### Locating the biaxial strain in the (111) plane at which LaAlO3 (cubic perovskite) reaches a set density

For LaAlO3 (cubic perovskite), we look for the biaxial strain in the (111) plane at which the density equals 6.285 g/cm³ to within 0.020 g/cm³. Each run uses PET-MAD-S 1.6 in UPET 0.3.1. Only the settings 0, +1.5, +3 and +4.5 % can be computed, and the search is restricted to them.

Starting from 0 %, the calculation returns 6.594 g/cm³. The current result is too high, and stretching a crystal usually lowers its density. The search accordingly continues with +3 % and obtains 6.289 g/cm³. With this, the target is met and the search is complete.